We go through 12 films that contain antimony one at a time, computing the electron affinity with PBE in GPAW, until one lands within 0.02 eV of 4.16 eV. The band gaps of the candidates come from earlier calculations and are listed below.

```
candidate          crystal structure                    film  band gap (eV)
In2BiSb(11-20)                     –  7 Å, Bi at the surface          0.230
InAlSb2(11-20)                   R3m                   4.5 Å          1.219
GaIn2Sb2As(010)                   Cm                   9.0 Å          0.808
AlInSbP(11-20)                   R3m                   4.3 Å          1.645
BaCd2Sb2(10-11)                P-3m1                   7.5 Å          0.674
Al3Ga2Sb2As3(010)                 Cm                   4.2 Å          1.579
Ga3SbAs2(11-20)                 P3m1                   8.4 Å          0.896
In2Sb2Te5Se(010)                  Cm                   4.3 Å          1.651
Al3Sb2P(100)                   I-4m2                   4.2 Å          1.164
GaSb(10-10)                 wurtzite                  15.2 Å          0.431
Al4SbAsP2(010)                    Cm                  10.1 Å          0.704
InSb(10-10)                 wurtzite                  16.1 Å          0.291
```

The choice follows a trend from earlier results: in films that contain antimony, the band gap and electron affinity mostly move in opposite directions, so a larger band gap points to a smaller electron affinity.

We start with In2Sb2Te5Se(010) and get 3.67 eV. Too low. We pick Ga3SbAs2(11-20) with a smaller band gap of 0.896 eV and obtain 3.91 eV. The result lies below the target. Next is GaSb(10-10), whose band gap is smaller (0.431 eV), and it yields 4.04 eV. We need a higher value and turn to In2BiSb(11-20), with a smaller band gap of 0.230 eV. It returns 4.16 eV. The result meets the target of 4.16 eV, so this crystal is the answer.